**Finding a target effective hole mass among crystals that contain chlorine**

Among 14 crystals that contain chlorine, we looked for one with an effective hole mass of 1.3 mₑ, within 0.1 mₑ. The effective hole mass was calculated with PBE in VASP, candidate by candidate. Each candidate had a minimum direct gap from previous calculations. These values are listed below.

```
candidate             minimum direct gap (eV)
Cs2BaPbCl6 (P4/mmm)                     2.855
GaCuPCl (I2_12_12_1)                    1.019
Cs3BiSbCl9 (P3m1)                       2.878
Na6TeSCl2 (C2)                          2.166
Cs2SnPbBr3Cl3 (Pm)                      1.428
Cs2Sn2I3Cl3 (Pmmm)                      0.332
ZnGeCl6 (R-3)                           1.435
TlCl (zinc blende)                      3.342
K2SrSnCl6 (P4/mmm)                      1.723
Na4Br3Cl (Pm-3m)                        4.258
Na2ZrWCl6 (P-3m1)                       0.512
Ag2ICl (R-3m)                           0.636
LiAgCl2 (Pmn2_1)                        2.390
LiAuCl2 (R-3m)                          1.411
```

The choice followed earlier results for crystals that contain chlorine. In these, the effective hole mass was mostly larger where the minimum direct gap was larger.

The first candidate was ZnGeCl6. Its effective hole mass came out as 1.0 mₑ. This was too low. We picked Na6TeSCl2, with a larger minimum direct gap of 2.166 eV. The result was 1.3 mₑ. This was the one. It met the target of 1.3 mₑ, and the search ended after two runs.